We searched for the biaxial strain in the (010) plane that gave AgAuS2 (C2/m) a volume per atom of 20.22 Å³, within 0.03 Å³. The calculations used r2SCAN+D3(BJ) in VASP. We could run the calculations at 0, +0.75, +1.5 and +2.25 % and at no other settings.

At 0 %, the first run gave 20.01 Å³. We had a value that was too low. The physics was clear: stretching a crystal usually gives it more volume. So +1.5 % came next. Its result was 20.46 Å³. Fitting a straight line to the last two points gave about +0.70 %. At +0.75 %, the nearest available setting, the value was 20.23 Å³. That met the tolerance. The search was over after three runs.